Screening of crystals that contain lutetium for a target volume per atom

The question is which of 11 crystals that contain lutetium has a volume per atom of 10.11 Å³, within 0.40 Å³. The volume per atom is calculated for one candidate at a time with r2SCAN in GPAW.

The candidates are listed below with their mean atomic mass, which is known beforehand.

| candidate | structure | mean atomic mass (u) |
|---|---|---|
| LaLuSc2O6 | P-3m1 | 50.0 |
| LuAu | CsCl type | 186.0 |
| Lu3AlC | Pm-3m | 112.8 |
| LuAl3 | P6_3/mmc | 64.0 |
| LuTaO4 | Cmmm | 70.0 |
| LuSc2AlN4 | I-4m2 | 43.5 |
| LuB6 | Pm-3m | 34.3 |
| LaLuTaNbO8 | P2 | 59.6 |
| Lu2YCd3 | P-3m1 | 129.3 |
| LuYO3 | Pnma | 62.4 |
| LuAuGe | P6_3mc | 148.2 |

Among crystals that contain lutetium, a higher mean atomic mass has mostly gone with a larger volume per atom in earlier results, and the choice is made accordingly. For Lu3AlC, the first candidate, the calculation gives 21.01 Å³. The value lies above the target. Choosing a lower mean atomic mass, the next candidate is LuB6 at 34.3 u, giving 9.60 Å³. By a linear estimate, the target corresponds to a mean atomic mass of about 37.8 u. The candidate nearest to this, LuSc2AlN4 at 43.5 u, yields 11.28 Å³. The search ends without a match. Judging by the results so far and by the rule that guided the search, the wanted crystal should have a mean atomic mass between 34.3 u and 43.5 u, yet none of the untried candidates falls in that interval. The closest result was that of LuB6, at 9.60 Å³.